Search for the biaxial strain in the (0001) plane that yields a specified band gap in InSe (P-6m2)

The question addressed here is which biaxial strain in the (0001) plane yields a band gap of 1.28 eV for InSe (P-6m2), within 0.04 eV. It is answered by B3PW91 calculations in PySCF 2.15.1. All calculations were performed on structures previously relaxed with PBE+D3(BJ). The settings accessible to the calculations are restricted to -2, -1, 0 and +1 %.

The first calculation, at 0 %, gives 1.35 eV. The result exceeds the target. The direction of change cannot be inferred from one run alone, so a second run is made at +1 %. It gives 1.15 eV. The target of 1.28 eV lies between the results for 0 % and +1 %, which are neighbouring settings, but neither result is within the tolerance. The closest is 0 %, with 1.35 eV. Linear interpolation between the two results reaches the target at about +0.3 %.